Question: for which biaxial strain in the (0001) plane is the minimum direct gap of ZnS (wurtzite) equal to 3.56 eV, within 0.01 eV? I settle it with calculations at the HSE06 level in VASP. The geometries come from a prior relaxation with PBEsol. Runs are only possible at 0, +1, +2 and +3 %.

My first calculation is at +3 %, and the result is 3.32 eV.

Starting from the extreme setting gave a value that is too low, so I move inward to +2 %. The result is 3.43 eV.

A straight line through the last two runs reaches the target at about +0.8 %. The nearest available setting is +1 %, which gives 3.54 eV.

The last step went the right way but not far enough, so I go on to 0 %. It gives 3.56 eV.

This satisfies the tolerance, so no further run is needed.